# A search among crystals that contain antimony for a given effective electron mass

The aim of this search is to find which of 9 crystals that contain antimony has an effective electron mass of 0.498 mₑ, within 0.010 mₑ. The effective electron mass is calculated for one candidate at a time with PBE+D3(BJ) in VASP 6.6.1.

Earlier calculations provide the band gap for every candidate, as set out in the following table.

```
candidate	structure	band gap (eV)
Bi2Sb6Te6SeS5	Pm	0.54
Sb8Te3Se2S7	Pm	0.54
BiSbI6	R3	2.13
Bi2Sb2Te2Se3S	R3m	0.48
Sb4TeSe3S2	Cm	0.30
Bi2Sb2Te2SeS3	Cm	0.34
BiSbTeSe2	R-3m	0.31
Bi3SbBr4O4	I4mm	1.67
BiSbSe2Br2	P2_1/m	1.24
```

Earlier results for crystals that contain antimony show that those with a larger band gap mostly have a larger effective electron mass, and this guides the choice of candidates. The first candidate is Bi2Sb2Te2SeS3, whose effective electron mass comes out as 0.156 mₑ. Since the value falls short of the target, the next candidate was chosen with a larger band gap. This is BiSbI6, at 2.13 eV, and the result was 0.497 mₑ. This crystal is therefore the one sought, and the search is concluded after two runs.